## On the strain along [110] under uniaxial stress required for a given minimum direct gap of Na2Zn2SeC (P4mm)

The question is at which strain along [110] under uniaxial stress the minimum direct gap of Na2Zn2SeC (P4mm) reaches 0.690 eV, within 0.004 eV. I approached it with PBEsol calculations in VASP. No settings other than -1.5, 0, +1.5 and +3 % can be used for the runs.

At +1.5 %, the calculation gives 0.637 eV. This falls short of the target. To find out which direction raises it, a second run at −1.5 % was made, giving 0.691 eV. This agrees with 0.690 eV within the tolerance, so no further runs are needed.